At which share of Pt replaced by Zn does the lattice parameter a of Pt2Si (I4/mmm) reach 3.9369 Å, to within 0.0009 Å? Calculations with r2SCAN in the unnamed code answer this. The choice is restricted to 0, 3.12, 6.25 and 12.5 %.

The search begins at 0 %, which gives 3.9422 Å. Since the first run sat at the edge of the available settings and its value was too high, the remaining settings all lie on one side. Of these, 6.25 % is tried next and gives 3.9333 Å. The last two runs, joined by a straight line, point to about 3.7 %. The run is made at 3.12 %, the nearest setting, and gives 3.9364 Å. That is within the tolerance, so the search ends here.